Search among crystals that contain beryllium for a wanted volume per atom

Calculations with TPSS in VASP 6.6.1 were run one candidate at a time to find which of 11 crystals that contain beryllium had a volume per atom of 16.45 Å³, within 0.70 Å³. Before the search, the mean atomic mass of every candidate was already known. The values are listed here.

| candidate | mean atomic mass (u) |
|---|---|
| BeAlCo2 (Heusler) | 38.5 |
| Be2Sn (antifluorite) | 45.6 |
| BeO (zinc blende) | 12.5 |
| BeCdSn2As4 (I-42m) | 82.3 |
| Ba2BeN2 (I4/mmm) | 62.3 |
| MgBe2N2 (P-3m1) | 14.1 |
| BeSO4 (I-4) | 17.5 |
| BeCdPb2As4 (I-42m) | 104.4 |
| VBeFe2 (Heusler) | 42.9 |
| BeAu (CsCl type) | 103.0 |
| BeCdSnPbAs4 (I-4) | 93.4 |

The choice of the next candidate followed earlier results for crystals that contain beryllium, in which a higher mean atomic mass was mostly accompanied by a larger volume per atom.

MgBe2N2 was taken first, and its volume per atom came out at 7.72 Å³. With the result too low, we chose Ba2BeN2, whose mean atomic mass of 62.3 u was higher. Its calculation gave 20.45 Å³. Drawing a straight line through the last two results gave a mean atomic mass of about 47.2 u for the target. We chose Be2Sn, whose mean atomic mass of 45.6 u was nearest among those left, and obtained 16.43 Å³. That result matched 16.45 Å³ within the tolerance, so the search stopped after three runs.